Selection of crystals that contain silicon with a given minimum direct gap

We search 12 crystals that contain silicon for a minimum direct gap of 3.548 eV, within 0.100 eV, calculating one candidate at a time with r2SCAN in VASP. For each candidate, the volume per atom from earlier calculations is given in the table.

```
candidate          volume per atom (Å³)
Si2PN3 (P2_1)                    10.825
Ti3SiGe4 (P3m1)                  24.373
Zn2Si2SbAsP2 (P1)                21.445
SiGeSnO6 (P2)                    17.242
SiGeSn2O8 (Cmm2)                 10.263
BaSi2 (P4_332)                   25.468
HfSiO4 (P6_3mc)                  22.846
InCdAgSiSe4 (I-4)                28.828
Si3C5 (P-43m)                     9.162
Si5Ge5Sn2 (Cm)                   23.410
Si3CO8 (C2/m)                     7.607
Si14GeSn (P-42m)                 21.068
```

Earlier results for crystals that contain silicon show that those with a larger volume per atom mostly have a smaller minimum direct gap. This trend guides the choice of candidates. We start with Zn2Si2SbAsP2, which gives 1.105 eV. Below the target, the search moves to a smaller volume per atom and takes Si2PN3 (10.825 Å³). This gives 2.748 eV. Being below the target, this calls for a smaller volume per atom. Si3CO8, at 7.607 Å³, gives 3.503 eV. This crystal satisfies the tolerance and is the one looked for, and the search concludes after three runs.